The task is to find the biaxial strain in the (001) plane that gives TiSi2C3 (I-4m2) a strain normal to the plane of -0.911 %, to within 0.090 %. The strain normal to the plane is calculated with PBEsol in Quantum ESPRESSO 7.5. Runs are possible at -1, -0.5, +0.5 and +1 % and at no other setting.

We begin at -0.5 %. The result is 0.423 %. At this stage the value is too high. Because a crystal that is stretched in a plane usually gets thinner across it, the search moves to +0.5 %. The result is -0.430 %. By a linear estimate, the target lies at about +1.06 %. The closest setting we can use is +1 %, which gives -0.868 %. This value is close enough to the target of -0.911 %. No further run is needed.